Which of 12 films that contain aluminium has a band gap of 1.570 eV, within 0.080 eV? We answer this by calculating candidates one by one with PBE in VASP.

Earlier calculations give the mean nearest-neighbour distance for every candidate, as listed in the following table.

```
candidate        crystal structure                   film  mean nearest-neighbour distance (Å)
Al2O3(0001)                   R-3c                  6.6 Å                                 1.79
AlCoNi(110)           half-Heusler                  7.8 Å                                 2.32
Sc3AlIn2N6(100)               C2/m                 13.5 Å                                 2.17
AlGa3BP5(100)                    –  9 Å, B at the surface                                 2.19
GaAlN2(100)                 Pca2_1                 11.0 Å                                 1.86
AlCo2Si2(0001)               P-3m1                 18.5 Å                                 2.31
AlGa4As5(11-20)                R3m                  8.1 Å                                 2.47
AlAs(11-20)               wurtzite                 16.2 Å                                 2.46
NbAlCo2(110)                P4/mmm                  4.0 Å                                 2.48
AlGaSbAs(11-20)                R3m                  6.4 Å                                 2.53
TiAl2(001)                I4_1/amd                 17.9 Å                                 2.73
Al2NiPt(100)                Pmn2_1                  4.1 Å                                 2.49
```

The choice is guided by a trend seen in earlier results for films that contain aluminium: a larger mean nearest-neighbour distance mostly comes with a smaller band gap.

Starting with Al2O3(0001), we obtain 4.868 eV. Since the result is too high, we move to AlGa4As5(11-20), whose mean nearest-neighbour distance of 2.47 Å is larger. Its result is 1.078 eV. A straight line through the last two results puts the target at a mean nearest-neighbour distance of about 2.38 Å. Of the remaining candidates, AlCoNi(110) comes nearest with 2.32 Å, and it gives 0.000 eV. Against expectation, AlCoNi(110) moved away from the target, a reminder that the mean nearest-neighbour distance is only a rough guide. Since the result is too low, we move to Sc3AlIn2N6(100), whose mean nearest-neighbour distance of 2.17 Å is smaller. Its result is 1.491 eV. It matches the target of 1.570 eV, and the search stops with this crystal.